Which strain along [0001] under uniaxial stress gives NaLiB2C2 (P-6m2) the wanted mean nearest-neighbour distance

At which strain along [0001] under uniaxial stress does the mean nearest-neighbour distance of NaLiB2C2 (P-6m2) reach 1.904 Å, within 0.001 Å? PBEsol calculations in VASP 6.6.1 answer this. The accessible settings are limited to 0, +1, +2 and +3 %.

At 0 %, the first run yields 1.898 Å. So far the result is too low. Because stretching a crystal usually moves its atoms apart, the search moves to +2 %. The result there is 1.908 Å. The linear estimate from the last two runs is about +1.2 %. The closest setting available is +1 %, which gives 1.903 Å. That result meets the target of 1.904 Å within the tolerance. The search stops after three runs.